For TiO2 (C2/m), the biaxial strain in the (001) plane is to be found at which the band gap comes to 2.68 eV, with a tolerance of 0.01 eV. The runs are done with LDA in CP2K 2026.2. Runs can be performed at the following settings only: -3, -1.5, 0, +1.5 and +3 %.

First, 0 % is tried. This gives 2.78 eV. Too high a value is found, but one run does not show the direction. A second run at -3 % gives 2.93 eV. Linear estimation from the last two runs points to about +2.0 %, so +1.5 % is used as the nearest setting. This yields 2.72 eV. The linear estimate from the last two runs is about +2.4 %. At +3 %, the closest setting available, 2.68 eV is obtained. Since the tolerance is satisfied, the search stops at this point, after four runs.